## Selecting a crystal by band gap among crystals of three elements

HSE03 calculations in the unnamed code are run one candidate at a time to find which of 13 crystals of three elements has a band gap of 0.455 eV, within 0.100 eV. All calculations start from structures relaxed with PBEsol.

Each candidate's mean atomic mass is known beforehand and shown in the table below.

```
candidate	mean atomic mass (u)
Sc4AlN5 (I4/m)	28
LaScO3 (P3m1)	46
Cr3AgN (P-4m2)	56
SnPbTe2 (R-3m)	145
WSnO5 (Amm2)	55
Cu3AgN (Pm-3m)	63
HoNiSb (half-Heusler)	115
SrSnO3 (P6_3/mmc)	51
Y2Mn2O7 (Fd-3m)	36
TiGeO4 (Cmmm)	31
AlFeO3 (R32)	26
Ru2SiGe (P2_1)	76
LuNbO4 (P-4m2)	55
```

The choice is guided by earlier results for crystals of three elements: those with a higher mean atomic mass mostly have a smaller band gap.

The first candidate is SrSnO3, with a band gap of 3.465 eV.

SnPbTe2 follows, as its mean atomic mass of 145 u is higher and the last result was too high. The result is 0.495 eV.

Here the result falls within the tolerance, identifying this crystal as the one looked for.